# Which share of Si replaced by Sn gives SiGe3 (Cm) the desired lattice parameter c

We ask at which share of Si replaced by Sn the lattice parameter c of SiGe3 (Cm) reaches 9.44 Å, within 0.03 Å. r2SCAN calculations in VASP 6.6.1 answer this. Calculations are available only at 0, 33.3, 66.7 and 100 %.

Run one uses 100 % and gives 9.96 Å. The search began at an end of the available settings. That result exceeds the target. The next candidate is 66.7 %, on the only side left. It yields 9.77 Å. A linear estimate from the last two runs gives about 9 %. We run at 0 %, the closest setting, and obtain 9.45 Å. The run at 0 % gives 9.45 Å and meets the target.